Which of 14 films with (100) faces has an ionisation energy of 6.0 eV, within 0.1 eV? We calculate the ionisation energy with LDA in GPAW 26.7.0, one candidate at a time. The structures used here were relaxed beforehand with r2SCAN, another method. Here is the band gap for each candidate, as found in earlier calculations.

| candidate | crystal structure | film | band gap (eV) |
|---|---|---|---|
| Ga5As4P(100) | Imm2 | 7.9 Å | 1.0 |
| ZrSO(100) | P4/nmm | 5.4 Å | 1.6 |
| BaCdAsF(100) | P4/nmm | 8.8 Å | 0.8 |
| GeSnO4(100) | P-42_1m | 6.9 Å | 1.7 |
| ZrBN2Cl(100) | I-4m2 | 7.8 Å | 2.3 |
| SnPbTeS(100) | Pmmn | 8.7 Å | 0.5 |
| InI(100) | Cmcm | 7.1 Å | 1.7 |
| GaAlAs2(100) | Pmn2_1 | 8.1 Å | 1.1 |
| Mg2SeS(100) | Pmmn | 3.8 Å | 1.8 |
| Ga3Sb2As(100) | I-4m2 | 4.2 Å | 0.7 |
| BSbO4(100) | I-4 | 7.2 Å | 2.6 |
| Li2InSbSe4(100) | I-4m2 | 8.4 Å | 0.2 |
| Bi2O3(100) | P2_1/c | 10.8 Å | 2.4 |
| Li2SO4(100) | P2_1/c | 8.1 Å | 5.9 |

When we look at earlier results for films with (100) faces, a larger band gap tends to go with a higher ionisation energy. That gives us a sensible way to choose. The first candidate is ZrBN2Cl(100), and its ionisation energy comes out as 6.7 eV. Too high. The next candidate should have a smaller band gap, so we take ZrSO(100), at 1.6 eV, and get 6.0 eV. This crystal matches the target closely enough, and the search is complete.